A longitudinal speed of sound of 7.474 km/s, within 0.200 km/s, is the target. The 16 candidates are crystals of space group P-43m, and each is calculated individually with MACE-MPA-0 in MACE. Earlier calculations give the volume per atom of every candidate. These values are collected in the table below.

| candidate | volume per atom (Å³) |
|---|---|
| Na3LiI4 | 42.76 |
| ZnCd3O4 | 15.70 |
| Na3LiBr4 | 33.58 |
| Ga3InP4 | 22.38 |
| Na3LiCl4 | 28.35 |
| Ga3InAs4 | 25.28 |
| NaLi3TiSe4 | 26.53 |
| Si3SnC4 | 11.77 |
| Si7C | 17.33 |
| In4Sb3As | 34.51 |
| Y2Mg3Bi4 | 37.84 |
| Zr4H7O | 9.59 |
| Y3ScNi4Sb4 | 20.98 |
| Mg4VN4 | 12.30 |
| Si7Ge | 20.76 |
| Sn3P4 | 25.76 |

For crystals of space group P-43m, earlier results link volume per atom and longitudinal speed of sound. Those with a larger volume per atom mostly have a lower longitudinal speed of sound. This relation guides the choice. The first candidate, Na3LiI4, gives 2.404 km/s. A result that is too low calls for a smaller volume per atom. The candidate Si7C has 17.33 Å³. It yields 7.312 km/s. The target was 7.474 km/s, and this result lies within the tolerance. This crystal is therefore the one that was sought.